We search among 9 crystals of space group P4/mmm for one with a Young's modulus of 138.0 GPa. A difference of 4.0 GPa is allowed. Each candidate is calculated in turn with PET-OMAD-S in UPET 0.3.1. The table shows the mean nearest-neighbour distance for each candidate. These values come from earlier calculations.

| candidate | mean nearest-neighbour distance (Å) |
|---|---|
| CaLaSn6 | 3.3119 |
| Li2MgSb | 2.9861 |
| CdPtTeSe | 2.7798 |
| Te | 3.1445 |
| Al2Mo | 2.6430 |
| CaMg2AsN | 2.3396 |
| Y6GaPbC2 | 2.6083 |
| LaYS2 | 2.8221 |
| Sc2SbP | 2.7773 |

We choose the next candidate with a rule from earlier results. For crystals of space group P4/mmm, the Young's modulus is mostly lower when the mean nearest-neighbour distance is larger.

We start with CaLaSn6. The result is 50.4 GPa.

Too low. We need a smaller mean nearest-neighbour distance, so we take Sc2SbP (2.7773 Å). It gives 116.3 GPa.

A linear estimate through the two most recent results gives a mean nearest-neighbour distance of about 2.6013 Å. Of the candidates still available, Y6GaPbC2 lies nearest at 2.6083 Å, and its result is 155.0 GPa.

Linear estimate puts the mean nearest-neighbour distance at about 2.6825 Å, so Al2Mo (2.6430 Å) is next. It gives 139.1 GPa.

It is within the tolerance, so the search ends with this crystal.